Target: a density of 6.34 g/cm³ for InGeTe3 (R-3), within 0.02 g/cm³. Setting varied: biaxial strain in the (0001) plane. Method: HSE06+D3 in VASP 6.6.1. The data set covers -4.5, -3, -1.5 and 0 % and no other settings.

Run 1 is at -3 %. The result is 6.18 g/cm³.

The value so far is too low. Since stretching a crystal usually lowers its density, the next run uses -4.5 %. It gives 6.34 g/cm³.

That is within the tolerance. In total the search took two runs.